### Adjusting biaxial strain in the (001) plane to reach a chosen mean nearest-neighbour distance in Li5CuSO2 (P4/mmm)

Goal for Li5CuSO2 (P4/mmm): find the biaxial strain in the (001) plane that gives a mean nearest-neighbour distance of 1.9927 Å, to within 0.0009 Å. Runs are done in VASP 6.6.1 at the PBE level. The available settings are -1.2, 0, +1.2 and +2.4 %, and no others can be run.

Run 1, at 0 %, yields 1.9869 Å. So far the value is too low. Known from physics: stretching a crystal usually moves its atoms apart. Next run uses +2.4 % and gives 1.9993 Å.

Straight-line estimate: +1.1 %. The run at +1.2 %, nearest to it, yields 1.9928 Å. That meets the target: +1.2 %, with 1.9928 Å, after three runs.

For reference, here is the full list of runs so far, oldest first.

```
strain (%)  mean nearest-neighbour distance (Å)
0                                        1.9869
2.4                                      1.9993
1.2                                      1.9928
```